## Screening crystals that contain phosphorus for a target transverse speed of sound

Task: find which of 11 crystals that contain phosphorus has a transverse speed of sound of 3.03 km/s, within 0.07 km/s. Transverse speed of sound calculated one candidate at a time with PET-MAD-S 1.6 in UPET 0.3.1.

Known values of volume per atom from previous calculations, per candidate:

\begin{tabular}{lrr}
\hline
candidate & structure & volume per atom (Å³) \\
\hline
In3AsP2 & Pmn2\_1 & 26.585 \\
Ru2Mo2P3C & P3m1 & 13.121 \\
InP & rock salt & 20.703 \\
Al3In3Sb2AsP3 & Amm2 & 25.928 \\
In6Sb2As2PN & Cm & 27.214 \\
AlP & zinc blende & 20.524 \\
In2SbP & P-4m2 & 30.059 \\
Cd2P2O7 & C2/m & 12.464 \\
Mg3P2 & P-3m1 & 19.392 \\
In8Sb3P5 & Pm & 28.953 \\
InBSbP & R3m & 21.749 \\
\hline
\end{tabular}

Previous results for crystals that contain phosphorus: larger volume per atom, mostly lower transverse speed of sound. Used to order the candidates. First candidate: Al3In3Sb2AsP3. Transverse speed of sound: 2.66 km/s. This is too low, so the next candidate has a smaller volume per atom: InBSbP, with 21.749 Å³. It gives 3.00 km/s. Accepted as the crystal looked for. Total: two runs.